Finding the biaxial strain in its plane that gives TiClO (single layer) its target film height

For TiClO (single layer), we are looking for the biaxial strain in its plane that gives a film height of 4.82 Å within 0.01 Å. Each run is a PBEsol calculation in GPAW 26.7.0. The available settings are -2.4, -1.2, 0, +1.2 and +2.4 %, and nothing in between can be run.

We started at -1.2 % and got 4.99 Å. Too high so far. To see which way the value moves, we ran a second point at +1.2 % and got 4.87 Å.

Following a straight line through the last two runs, the target should be near +2.2 %. At +2.4 %, the nearest setting available, we get 4.82 Å. With that inside the tolerance, we can stop. The search used three runs altogether.